Which of 11 crystals that contain zinc has an effective hole mass of 0.281 mₑ, within 0.040 mₑ? We calculate the effective hole mass one candidate at a time with r2SCAN in the unnamed code. The table below lists the band gap for each candidate, as known from earlier calculations.

| candidate | structure | band gap (eV) |
|---|---|---|
| ZnS | wurtzite | 2.78 |
| Zn3AlInO6 | R3m | 1.87 |
| Zn3Cd3Se2S4 | P3m1 | 1.66 |
| Zn3Ga3SbAs2S3 | Cm | 1.07 |
| ZnPbSe2 | Pmn2_1 | 1.50 |
| ZnCd4Te4Se | I-4m2 | 1.10 |
| ZnSnO3 | R32 | 1.87 |
| ZnO | rock salt | 1.57 |
| MgZn2C3N6 | C2/m | 2.89 |
| MgZn5S6 | Pmm2 | 2.85 |
| MgZnSe2 | Pmc2_1 | 2.51 |

Guiding the search is a trend seen earlier in crystals that contain zinc, whose members with a larger band gap mostly show a larger effective hole mass.

A first run on Zn3Ga3SbAs2S3 yields 0.182 mₑ. Below target, so we choose a larger band gap. ZnCd4Te4Se (1.10 eV) gives 0.221 mₑ. Since the result falls short, the next pick has a larger band gap: ZnPbSe2 at 1.50 eV, yielding 0.708 mₑ. The search ends without a match. Going by the results so far and the rule that guided the search, the wanted crystal should have a band gap between 1.10 eV and 1.50 eV, but none of the untried candidates falls in that range. The closest result came from ZnCd4Te4Se, at 0.221 mₑ.